# Finding the strain along [100] under uniaxial stress that gives AlBP2 (P-4m2) a chosen transverse strain

For AlBP2 (P-4m2), the transverse strain should reach 0.33 %, within 0.03 %. The task is to find the strain along [100] under uniaxial stress at which this happens. Each run is a PBEsol calculation in VASP 6.6.1. Runs are possible only at the following settings: -2, -1, +1 and +2 %.

A first run is made at -1 %. It gives 0.17 %.

So far the result is too low. Since a crystal that is stretched in one direction usually shrinks across it, the next setting should be -2 %. The run with -2 % gives 0.34 %. The result matches 0.33 % within the tolerance. So the search stops after two runs.